Among 14 crystals that contain magnesium, one with a band gap of 3.315 eV (tolerance 0.200 eV) is sought. Candidates are calculated one after the other with PBEsol in CP2K 2026.2. These calculations start from structures that had previously been relaxed with r2SCAN. The mean atomic mass of each candidate is already known and is listed in the following table.

\begin{tabular}{lrr}
\hline
candidate & structure & mean atomic mass (u) \\
\hline
YMg2 & P6\_3/mmc & 45.8 \\
MgTaN2 & P4/mmm & 58.3 \\
La2MgO4 & I4/mmm & 52.3 \\
MgZn2Cu & P4/mmm & 54.7 \\
MgScGe & P6\_3/mmc & 47.3 \\
MgZn2O3 & Imm2 & 33.8 \\
Sr2MgTeO6 & Fm-3m & 42.3 \\
MgCdSi4Sn2O12 & C2 & 33.9 \\
MgPb3S4 & R-3m & 96.8 \\
LaYMgO4 & Aem2 & 45.2 \\
Mg2ZnCdSe4 & P4/mmm & 67.8 \\
Mg2Nb2O7 & C2/m & 31.5 \\
Mg2Sc3AlO8 & R-3m & 24.2 \\
MgCd6Te6Se & Cm & 110.2 \\
\hline
\end{tabular}

Since earlier results for crystals that contain magnesium show that a higher mean atomic mass mostly goes with a smaller band gap, the mean atomic mass serves as a guide in this search.

The first candidate is YMg2, and its band gap comes out as 0.000 eV.

This is too low, so a crystal with a lower mean atomic mass is next: Mg2Sc3AlO8, whose mean atomic mass is 24.2 u. It gives 4.190 eV.

From a linear estimate through the last two results, the target lies near a mean atomic mass of 28.7 u. The closest remaining candidate is Mg2Nb2O7, at 31.5 u, which gives 3.408 eV.

This crystal is the one sought, and the search ends with three runs in total.